Among 10 crystals of two elements, one with a Debye temperature of 210.75 K (tolerance 10.00 K) is sought. Candidates are calculated one after the other with PBEsol in CP2K 2026.2. The mean atomic mass of each candidate is already known and is listed in the following table.

| candidate | structure | mean atomic mass (u) |
|---|---|---|
| CoSe | rock salt | 68.95 |
| TiPt3 | Cu3Au type | 158.28 |
| ZrO2 | P4_2/nmc | 41.07 |
| RuGe2 | I4/mcm | 82.11 |
| LaBi | rock salt | 173.94 |
| HfAl | P4/mmm | 102.74 |
| IrBi3 | Im-3 | 204.79 |
| NbSi | Cmmm | 60.50 |
| Ga2Au | antifluorite | 112.14 |
| NbAl | Cmmm | 59.94 |

Among crystals of two elements, a higher mean atomic mass has mostly gone together with a lower Debye temperature in earlier results. The search uses this as a guide.

The first candidate is TiPt3, and its Debye temperature comes out as 365.48 K. That is above the target, so we choose IrBi3, whose mean atomic mass of 204.79 u is higher. It gives 203.91 K. This crystal therefore meets the requirement, which completes the search.